The question was at which biaxial strain in the (110) plane the volume per atom of CaLi2ZrAs4 (P4mm) comes to 18.376 Å³, within 0.030 Å³. We answered it with PBEsol calculations in VASP 6.6.1. Only the settings -0.75, 0, +0.75 and +1.5 % can be computed.

The starting point was +1.5 %, which gave 19.000 Å³. So far the result is too high. It is known that stretching a crystal usually gives it more volume. The search therefore moves to 0 %. There the value is 18.590 Å³.

The last two runs define a straight line that meets the target at roughly −0.78 %. The nearest setting we could use was −0.75 %, and it gave 18.395 Å³. This lies within the tolerance of the target value. No further runs are needed.

The following table summarizes every run in the sequence in which it was carried out.

```
strain (%)  volume per atom (Å³)
1.5                       19.000
0                         18.590
−0.75                     18.395
```